You want to know which of 13 crystals that contain tungsten comes to a density of states near the Fermi level of 0.519 states/eV per atom, give or take 0.030 states/eV per atom. I work through them one at a time with LDA in Quantum ESPRESSO. These values use structures that I first relax with PBEsol. Each candidate's mean atomic mass, already known beforehand, is in the table below.

| candidate | structure | mean atomic mass (u) |
|---|---|---|
| TaWN2 | P-6m2 | 98 |
| TiWN2 | R-3m | 65 |
| TiWPS | P-6m2 | 74 |
| Ta2WN3 | P-62m | 98 |
| ReWO6 | P4/mmm | 58 |
| WN | zinc blende | 99 |
| Ta4W3 | R3m | 182 |
| NbW3 | P2/m | 161 |
| TaW2B6 | P6/mmm | 68 |
| VWO5 | I4mm | 45 |
| TaNbW2 | P2/m | 160 |
| Ba2PdWO6 | Fm-3m | 66 |
| WO2 | P4_2/mnm | 72 |

I let earlier results for crystals that contain tungsten guide the choice. In those, the density of states near the Fermi level is mostly higher where the mean atomic mass is higher.

First comes Ta4W3. Its density of states near the Fermi level is 0.886 states/eV per atom. That is too high, so I take a crystal with a lower mean atomic mass next: WN, whose mean atomic mass is 99 u. It gives 0.916 states/eV per atom. With WN, the result gets worse instead of better, so the mean atomic mass does not settle everything. Since the result lies above the target, I pick VWO5, whose mean atomic mass is lower at 45 u. It gives 0.313 states/eV per atom. Going by a straight line through the last two results, the target lies near a mean atomic mass of 63 u. The closest remaining candidate is TiWN2, at 65 u, which gives 0.523 states/eV per atom. This lies within the tolerance, so the search ends with this crystal after four runs.